In this section I try to find which of 16 crystals that contain molybdenum has an entropy at 298 K of 32.0 J/(K·mol of atoms) to within 0.7 J/(K·mol of atoms), calculating the entropy at 298 K of one candidate after another with PET-OMAD-S in UPET.

The mean atomic mass of every candidate is already known and is listed in the table below.

```
candidate  structure  mean atomic mass (u)
VMoC2          P-3m1                    43
Cr3Mo          Fm-3m                    63
WMo3          P4/mmm                   118
TiMo2         I4/mmm                    80
TaNbMo2       P4/mmm                   116
TaMo3          Fm-3m                   117
TaMo3         P4/mmm                   117
TiMo       CsCl type                    72
MoC          WC type                    54
TaMo2         I4/mmm                   124
Mo3Ge          Pm-3n                    90
AlMo3          Pm-3n                    79
NbMo            Cmmm                    94
TiMo3           Cmmm                    84
NbWMo2          Cmmm                   117
MoSi2         I4/mmm                    51
```

Earlier results for crystals that contain molybdenum show that those with a higher mean atomic mass mostly also have a higher entropy at 298 K, and this trend was used to guide the choice of candidates.

The first candidate is TiMo2, whose entropy at 298 K comes out as 27.8 J/(K·mol of atoms). As this is too low, a crystal with a higher mean atomic mass was needed, so NbMo (mean atomic mass of 94 u) came next and gave 30.7 J/(K·mol of atoms). The result is too low, which points to a higher mean atomic mass. The next candidate is therefore TaNbMo2, with a mean atomic mass of 116 u, and it gives 32.0 J/(K·mol of atoms). This meets the target of 32.0 J/(K·mol of atoms) within the tolerance, so the search ends with this crystal after three runs.